Screening crystals that contain titanium for a chosen density

Which of 11 crystals that contain titanium has a density of 5.8 g/cm³, within 0.2 g/cm³? We calculate the density one candidate at a time with SCAN in VASP 6.6.1.

For all candidates, the mean atomic mass is known in advance:

\begin{tabular}{lr}
\hline
candidate & mean atomic mass (u) \\
\hline
TiNbPb2O6 (P4/mmm) & 65.1 \\
ZrTiO4 (I-4m2) & 33.8 \\
BaTiS3 (R3m) & 56.3 \\
ZrTiTa2N4 (Pmm2) & 69.6 \\
TiMoSi2 (Pmm2) & 50.0 \\
TiO2 (I4\_1/amd) & 26.6 \\
Hf3Ti4N7 (R-3m) & 58.9 \\
BaTiS3 (cubic perovskite) & 56.3 \\
TiPbS3 (cubic perovskite) & 70.2 \\
TiWC2 (P-4m2) & 63.9 \\
Ti8SeC2S (C222) & 43.2 \\
\hline
\end{tabular}

Earlier results show a trend for crystals that contain titanium. A higher mean atomic mass usually comes with a higher density. We choose candidates with this in mind.

We start with Ti8SeC2S, which gives 4.5 g/cm³. Below target. TiMoSi2 has a higher mean atomic mass, 50.0 u, and gives 5.8 g/cm³. That is the crystal we were after. The search ends.